We look for the strain along [110] under uniaxial stress that brings the volume per atom of Zn6SeS5 (P-4m2) to 21.009 Å³. A deviation of 0.010 Å³ is allowed. The method is PET-OMat-S, in UPET. The available settings are 0, +1.5, +3 and +4.5 %, and no others.

We begin at 0 % and get 20.747 Å³. So far the value is too low. Since stretching a crystal usually gives it more volume, we move to +1.5 %. The result is 20.839 Å³. From the last two runs, a straight line puts the target at about +4.3 %. The nearest setting is +4.5 %. There we get 21.015 Å³. This is within the tolerance. The search ends.